Among 12 crystals that contain platinum, one with a formation energy of −0.3227 eV/atom, within 0.0300 eV/atom, is sought. The formation energy is calculated for one candidate at a time at the PET-OMat-S level with UPET. Below, the candidates are given with the volume per atom known from earlier calculations.

| candidate | volume per atom (Å³) |
|---|---|
| PtRuSiGe (P4mm) | 14.830 |
| Fe3Co3Pt2 (Pmmm) | 12.566 |
| Co3PtSi2Ge2 (Pm) | 13.435 |
| Ga2Pt9Sn (P-3m1) | 15.793 |
| FePt9 (P-6m2) | 15.389 |
| Pt4B3 (C2/c) | 12.268 |
| ZrPtSi2 (Pmma) | 16.626 |
| CoPd4PtGe3 (Pm) | 14.934 |
| Pt4Si3Ge (Cm) | 15.697 |
| Mn3Fe5Pt2 (R-3m) | 12.212 |
| AlCoPt (P3m1) | 13.584 |
| SmPtSi3 (I4mm) | 17.831 |

In previous results for crystals that contain platinum, the volume per atom and the formation energy tend to move in opposite directions, so a larger volume per atom is taken to indicate a lower formation energy when candidates are selected. The search begins with Fe3Co3Pt2, for which a formation energy of −0.1055 eV/atom is calculated. The value exceeds the target, so a candidate with a larger volume per atom is chosen. For AlCoPt (13.584 Å³), −0.3253 eV/atom is obtained. With this value, the target of −0.3227 eV/atom is reached, and this crystal was taken as the answer after two runs.